At which share of Se replaced by Te does CdSe (zinc blende) have a maximum zone-centre vibration frequency of 169.60 cm⁻¹, within 2.00 cm⁻¹? To be answered by r2SCAN calculations in VASP 6.6.1. Runs are available only at 0, 25, 50, 75 and 100 %.

Start at 75 %. Result: 162.46 cm⁻¹.

Value too low. Probe at 25 % to find the direction: 174.56 cm⁻¹.

Estimate by straight line: 45 %. Next run at 50 %: 169.78 cm⁻¹.

That meets the tolerance. No further runs needed.